The mean nearest-neighbour distance of InN (wurtzite) was calculated with the unnamed plane-wave code at the r2SCAN level for several values of the strain along [11-20] under uniaxial stress, until a value of 2.1586 Å was reached within 0.0004 Å. Runs can be performed only at the settings -2.4, -1.6, -0.8 and 0 %, and no intermediate values are accessible.

The first calculation, performed at 0 %, yielded 2.1613 Å. The value obtained so far was too high. Since stretching a crystal usually moves its atoms apart, the search moved to −1.6 %, which gave 2.1555 Å. A linear estimate based on the last two results places the target near −0.74 %. The closest available setting is −0.8 %, at which 2.1583 Å was obtained. The deviation from the target of 2.1586 Å is smaller than the tolerance, and the search was stopped at this point.